The question is which biaxial strain in the (010) plane brings the phonon-limited electron mobility at 300 K of MgZnSeS (Pmm2) to 328 cm²/(V s), within 1 cm²/(V s). Each run uses PBEsol in Quantum ESPRESSO. Mobilities combine HSE06 bands (VASP) with GGA electron–phonon couplings (Quantum ESPRESSO). Only the settings 0, +0.8, +1.6 and +2.4 % are available for runs.

The first run, at +2.4 %, gives 319 cm²/(V s).
The first run sat at the edge of the settings and fell short. Only one side is left to try. +0.8 % comes next and yields 338 cm²/(V s).
The last two runs, joined by a straight line, point to about +1.64 %. +1.6 % is the closest available and gives 328 cm²/(V s).
The run at +1.6 % lands within tolerance: 328 cm²/(V s). Total: three runs.